PET-OMat-S+D3(BJ) calculations in UPET 0.3.1 are run on 10 point defects in crystals that contain caesium, one at a time, until one shows a defect formation energy of 4.343 eV within 0.100 eV. From earlier calculations, the candidates have the following outward shifts of the neighbours:

| candidate | crystal structure | defect | mean outward shift of neighbours (Å) |
|---|---|---|---|
| CsCaH3 | cubic perovskite | Ca vacancy, cell of 39 atoms | 0.08 |
| Cs2ScAgCl6 | Fm-3m | Cs vacancy, cell of 29 atoms | 0.04 |
| Cs4CdHgTe2 | R-3m | Te vacancy, −2% biaxial strain in the (0001) plane, cell of 31 atoms | 0.06 |
| CsGeIBr2 | Amm2 | Br-on-I antisite, cell of 30 atoms | -0.10 |
| CsAuCl3 | I4/mmm | Cs vacancy, cell of 29 atoms | 0.03 |
| CsSrCl3 | Cmcm | Cl vacancy (4-fold site), cell of 29 atoms | 0.01 |
| Cs2NaYF6 | Fm-3m | Cs vacancy, cell of 29 atoms | 0.05 |
| CsCdF3 | cubic perovskite | Cs vacancy, cell of 39 atoms | 0.10 |
| Cs3RbI2Br2 | R-3m | Br vacancy, cell of 31 atoms | 0.11 |
| CsGaS2 | C2/c | S vacancy, cell of 31 atoms | -0.17 |

The choice follows a trend from earlier results for point defects in crystals that contain caesium: where the outward shift of the neighbours is larger, the defect formation energy is mostly higher as well.

1. The first candidate is the Cs vacancy in Cs2NaYF6, with a defect formation energy of 6.080 eV.
2. To bring the value down, the next choice has a smaller outward shift of the neighbours: the Cl vacancy in CsSrCl3, with 0.01 Å, giving 4.731 eV.
3. Since the value exceeds the target, we pick the Br-on-I antisite in CsGeIBr2, with a smaller outward shift of the neighbours of -0.10 Å. Its result is -0.412 eV.

The search is complete without a hit. Its guiding rule, applied to the results, places the outward shift of the neighbours of the wanted crystal between -0.10 Å and 0.01 Å. All untried candidates fall outside this window. The closest value, 4.731 eV, was found for the Cl vacancy in CsSrCl3.